At which strain along [010] under uniaxial stress does the mean nearest-neighbour distance of TaNbO5 (C2/m) reach 1.913 Å, to within 0.002 Å? Calculations with r2SCAN in VASP answer this. Calculations are limited to -3.6, -2.4, -1.2 and 0 %.

Starting at -3.6 %, the value comes out at 1.896 Å. The value so far is too low. Since stretching a crystal usually moves its atoms apart, the next setting is -2.4 %, on the side this points to. It gives 1.901 Å. A straight line through the last two runs reaches the target at about +0.5 %. The nearest available setting, 0 %, gives 1.928 Å. The last two runs, joined by a straight line, point to about -1.3 %. The run is made at -1.2 %, the nearest setting, and gives 1.912 Å. This is close enough, and the search ends.